To find the pressure at which Ti3V2N5 (R-3m) attains a lattice parameter c of 35.202 Å, within 0.030 Å, we performed a series of PBEsol calculations with VASP. Since runs are possible only at 0, 5, 10, 15 and 20 GPa, the answer is restricted to these values.

At 0 GPa, the initial run gives 35.864 Å. It is known that pressure usually shortens the lattice parameters. As the current result was too high, this pointed to 5 GPa as the next setting, and the run there gave 35.683 Å.

From a linear estimate through the previous two runs, the target should lie at about 18.3 GPa. The closest setting that can be used is 20 GPa, and it gives 35.203 Å. The result is thus within the tolerance, and the search concluded after three runs in total.